Goal: a transverse speed of sound of 2.45 km/s for ZnSe (zinc blende), within 0.03 km/s, by adjusting the share of Zn replaced by Be. Calculations: LDA, VASP 6.6.1. Runs are possible at 0, 25, 50, 75 and 100 % and at no other settings.

I started at 50 %, which gives 2.83 km/s. Too high so far. With only one point the direction is unclear, so the second run is at 0 %, giving 2.39 km/s.

The results at 0 % and 50 % fall on either side of the target. A run at 25 % gives 2.54 km/s. The search ends without a match. The target of 2.45 km/s lies between the results for 0 % and 25 %, which are neighbouring settings, but neither is within the tolerance. The closest is 0 %, with 2.39 km/s. A straight line between the two results reaches the target at about 10 %.